Question: at which share of Si replaced by In does the lattice parameter c of PtSi (Pnma) reach 6.025 Å, within 0.010 Å? We answer this with PBEsol calculations in VASP 6.6.1. Only the settings 0, 6.25, 12.5 and 25 % are available for runs.

The search begins at 6.25 %, with a result of 5.963 Å.
Too low so far. We do not yet know which way to move, so we test 12.5 %. This gives 6.028 Å.
This value is close enough to the target of 6.025 Å. The search took two runs.